We look for the biaxial strain in the (001) plane at which ZnSnAs2 (I-42d) has a density of 5.52 g/cm³, within 0.01 g/cm³, using PBEsol in the unnamed code. We can run the calculations at -1, -0.5, 0, +0.5 and +1 %, and at no other settings.

At 0 %, the first result is 5.54 g/cm³. So far the result is too high, and stretching a crystal usually lowers its density. That points to +0.5 % as the next setting. It gives 5.52 g/cm³. The result lies within the tolerance, and the search is done after two runs.